Calculations with PBE in VASP were used to find at which share of Cu replaced by Ag the lattice parameter a of CdCu2 (P6_3/mmc) came to 5.34 Å, within 0.03 Å. No runs were possible at settings other than 0, 12.5, 50, 87.5 and 100 %.

A first run was made at 12.5 %, giving 5.15 Å. The value was below the target. With only one run the direction was unknown, so a second run followed at 87.5 %, giving 5.62 Å. From the last two runs, a linear estimate placed the target near 43 %. The closest setting that could be used was 50 %, where the value was 5.34 Å. This met the target within the tolerance. In all, three runs were made.